The search concerns which of 11 tantalum vacancies has a defect formation energy of 4.3 eV to within 0.7 eV. Candidates are evaluated one by one using r2SCAN in the unnamed plane-wave code. The outward shift of the neighbours of each candidate, as known from earlier calculations, is listed in the following table.

```
candidate   crystal structure                                                     defect  mean outward shift of neighbours (Å)
Ta4As3P                    C2                 Ta vacancy (site 2 of 3), cell of 31 atoms                                 -0.05
TaNbAl2O8                Pnc2                               Ta vacancy, cell of 47 atoms                                  0.14
ZrTa2C3                 P-3m1                               Ta vacancy, cell of 23 atoms                                  0.07
Ta5NbC3                    Cm                 Ta vacancy (site 2 of 5), cell of 35 atoms                                  0.06
Ba2NaTa3O9              P-3m1                 Ta vacancy (site 1 of 2), cell of 29 atoms                                  0.16
Ta3NbC4                  Cmmm                 Ta vacancy (site 1 of 2), cell of 31 atoms                                  0.04
TiTaAl2                P4/mmm                               Ta vacancy, cell of 31 atoms                                 -0.01
NaLiTaNbO6                 R3                               Ta vacancy, cell of 39 atoms                                  0.36
Ta3WMo2                  Amm2  Ta vacancy (next to 2 Mo, 4 Ta and 2 W), cell of 35 atoms                                 -0.07
Ta3B4                    Immm                 Ta vacancy (7-fold site), cell of 34 atoms                                 -0.03
TaNb2VC3                  R3m                               Ta vacancy, cell of 27 atoms                                  0.06
```

The choice of candidates is guided by earlier results for tantalum vacancies, in which those with a larger outward shift of the neighbours mostly show a higher defect formation energy. The Ta vacancy in TaNbAl2O8 is calculated first and gives 18.3 eV. The result lies above the target, and the next candidate is therefore the Ta vacancy in Ta3WMo2, whose outward shift of the neighbours is smaller at -0.07 Å. A value of 4.1 eV is obtained. With this value, the target of 4.3 eV is reached, and this crystal was taken as the answer after two runs.